### Tuning the minimum direct gap of ZrHfO4 (Pc) by biaxial strain in the (001) plane

We look for the biaxial strain in the (001) plane that brings the minimum direct gap of ZrHfO4 (Pc) to 4.21 eV, within 0.01 eV, calculating each setting with optB88-vdW in VASP 6.6.1. These calculations start from structures that had already been relaxed with r2SCAN. Only the settings -1, -0.5, 0, +0.5 and +1 % are available, so the search is limited to these values.

The search opens with a run at -1 %, which gives 4.24 eV. The value from the first run, made at the extreme setting, is too high. With only one direction left, we take -0.5 % next. The result is 4.23 eV. Following a straight line through the two latest results, the target should lie near +0.50 %. The run at +0.5 %, the nearest setting, gives 4.18 eV. A linear estimate based on the last two runs gives -0.10 %. Next is 0 %, the closest available setting, with a result of 4.21 eV. That result is close enough to the target of 4.21 eV, and we stop after four runs.